We look for a density of states near the Fermi level of 0.423 states/eV per atom, within 0.020 states/eV per atom, among 9 films that contain cobalt. The density of states near the Fermi level is calculated with r2SCAN in the unnamed plane-wave code, one candidate at a time. First, the mean nearest-neighbour distance of every candidate. Earlier calculations give these values:

```
candidate          crystal structure                     film  mean nearest-neighbour distance (Å)
Fe3Co5Ag2(110)                     –  10 Å, Ag at the surface                                 2.43
Co3Ni2Pt(001)               I4_1/amd                    5.3 Å                                 2.54
ZrCoBC(100)                   P4/nmm                   10.1 Å                                 1.83
CoNiSi4(10-10)                  R-3m                    4.4 Å                                 2.25
Al2In2CoAu(11-20)               R-3m                    4.2 Å                                 2.52
CoNi2Si6(100)                 I4/mmm                    5.7 Å                                 2.29
CoMo2S4(110)                    C2/m                    9.2 Å                                 2.29
CoNi2PtSi4(010)                    –  12 Å, Pt at the surface                                 2.28
TaAlCo2(110)                 Heusler                    4.2 Å                                 2.42
```

We can lean on earlier results for films that contain cobalt. In those, crystals with a larger mean nearest-neighbour distance mostly had a higher density of states near the Fermi level. The choice follows this trend. The first candidate is CoNiSi4(10-10). Its density of states near the Fermi level comes out as 0.393 states/eV per atom. We are below the target. So we look for a larger mean nearest-neighbour distance. CoNi2Si6(100), at 2.29 Å, gives 0.494 states/eV per atom. That is too high. So next we pick a crystal with a smaller mean nearest-neighbour distance: CoNi2PtSi4(010), at 2.28 Å. It gives 0.415 states/eV per atom. So the search ends here, after three runs. This is the crystal we wanted.